# Which share of C replaced by Ge gives SiC (wurtzite) the bulk modulus we want?

The task is to find the share of C replaced by Ge at which SiC (wurtzite) has a bulk modulus of 109.2 GPa, within 7.0 GPa, using PBEsol calculations in GPAW 26.7.0. The calculations can only be run at a fixed set of settings: 0, 33.3, 66.7, 83.3 and 100 %.

To begin with, a calculation at 100 % yields 81.8 GPa. A shortfall at the very edge of the range tells us where not to look. The search therefore continues on the one remaining side with 83.3 %, which returns 94.7 GPa.

A linear estimate puts the target at about 65 %. With 66.7 % as the closest available setting, the calculation returns 112.7 GPa. That is within the tolerance, so the search ends after three runs.